Selecting one of the films with (100) faces that contain arsenic by its electron affinity

With r2SCAN in GPAW, 11 films with (100) faces that contain arsenic are calculated one at a time until an electron affinity within 0.050 eV of 3.765 eV is found.

The mean nearest-neighbour distance of each candidate is known from earlier calculations and is listed below.

| candidate | crystal structure | film | mean nearest-neighbour distance (Å) |
|---|---|---|---|
| TaAs(100) | I4_1md | 3.5 Å | 2.5191 |
| BaCdAsF(100) | P4/nmm | 6.6 Å | 2.6139 |
| Al3As2P(100) | I-4m2 | 6.0 Å | 2.3950 |
| AlGa4As5(100) | Imm2 | 8.1 Å | 2.4375 |
| In2AsN(100) | Pmn2_1 | 5.8 Å | 2.2288 |
| Al2GaAs3(100) | Imm2 | 12.1 Å | 2.4407 |
| Al2BAsP2(100) | Imm2 | 7.3 Å | 2.1090 |
| GaB2As3(100) | Imm2 | 5.4 Å | 2.1200 |
| AlIn2As3(100) | I-4m2 | 8.4 Å | 2.5364 |
| AlGa2SbAs2(100) | I-4m2 | 4.1 Å | 2.4339 |
| Ga2InSbAs2(100) | Imm2 | 8.4 Å | 2.5108 |

For films with (100) faces that contain arsenic, previous results show that the electron affinity is mostly smaller where the mean nearest-neighbour distance is larger. The next candidate is chosen with this in mind.

The first candidate is Al2BAsP2(100), and its electron affinity comes out at 4.538 eV.

Too high. Moving to a larger mean nearest-neighbour distance, the search takes In2AsN(100), whose mean nearest-neighbour distance is 2.2288 Å, and obtains 4.453 eV.

This is too high, so a crystal with a larger mean nearest-neighbour distance is taken next: Al3As2P(100), with 2.3950 Å. It gives 4.998 eV.

The result for Al3As2P(100) moved away from the target, contrary to the working rule, so the mean nearest-neighbour distance is not all that counts. The search continues. Since the value lies above the target, BaCdAsF(100) is chosen for its larger mean nearest-neighbour distance of 2.6139 Å. Its result is 2.704 eV.

Linear estimate from the last two results: a mean nearest-neighbour distance of about 2.5127 Å. The closest candidate left is Ga2InSbAs2(100), at 2.5108 Å, which gives 3.787 eV.

This crystal meets the target of 3.765 eV, which concludes the search after five runs.